# The pressure at which NaLi2F3 (Immm) reaches a chosen lattice parameter b

We look for the pressure that brings the lattice parameter b of NaLi2F3 (Immm) to 4.32 Å, allowing a deviation of 0.01 Å. The runs are PBE calculations carried out in CP2K. Here the available settings are 0, 1.5, 3, 4.5 and 6 GPa, and results exist for no others.

The first run, at 1.5 GPa, gives 4.39 Å.

The result up to now is too high. It is known that pressure usually shortens the lattice parameters, so the setting should be changed in that sense, and we therefore try 4.5 GPa, obtaining 4.32 Å. That is close enough to the target, and the search is complete after two runs.